Among 12 films with (001) faces that contain titanium, one with a work function of 3.99 eV within 0.04 eV is sought. Candidates are calculated one after another using PBE in GPAW. Each candidate's mean nearest-neighbour distance has been determined in earlier calculations. The values are as follows.

| candidate | crystal structure | film | mean nearest-neighbour distance (Å) |
|---|---|---|---|
| TiTaSi4(001) | – | 9 Å, Ta at the surface | 2.562 |
| TiTaNbGe6(001) | – | 14 Å, Ti at the surface | 2.634 |
| Ti2Sb(001) | – | 12 Å, Sb at the surface | 2.902 |
| Zr2TiN3(001) | I4/mmm | 6.8 Å | 2.174 |
| Ti2MoSi6(001) | C222 | 19.6 Å | 2.560 |
| ZrTiC2(001) | – | 9 Å, Zr at the surface | 2.156 |
| Ti2Nb3C5(001) | – | 11 Å, Ti at the surface | 2.149 |
| Ti3Sn(001) | Cmcm | 4.7 Å | 2.745 |
| Ti3AlGaSn(001) | – | 14 Å, Sn at the surface | 2.771 |
| TiSi2(001) | Cmcm | 12.5 Å | 2.486 |
| HfTi2N3(001) | Immm | 13.9 Å | 2.120 |
| TiVSi4(001) | P2/c | 8.1 Å | 2.470 |

For films with (001) faces that contain titanium, previous results show a larger work function in most cases where the mean nearest-neighbour distance is larger. This relation directs the search.

1. The first candidate is Ti3Sn(001), with a work function of 4.22 eV.
2. A result above the target calls for a crystal with a smaller mean nearest-neighbour distance. The next candidate, TiTaSi4(001) (2.562 Å), gives 4.17 eV.
3. As the result exceeds the target, the next candidate has a smaller mean nearest-neighbour distance. This is TiVSi4(001), at 2.470 Å, which gives 4.14 eV.
4. Since the result is too high, Zr2TiN3(001) is chosen next for its smaller mean nearest-neighbour distance (2.174 Å). Its calculation yields 2.13 eV.

The search ended without a match. The results so far and the rule that guided the search place the wanted crystal at a mean nearest-neighbour distance between 2.174 Å and 2.470 Å, but none of the untried candidates lies in that range. The closest result was that of TiVSi4(001), at 4.14 eV.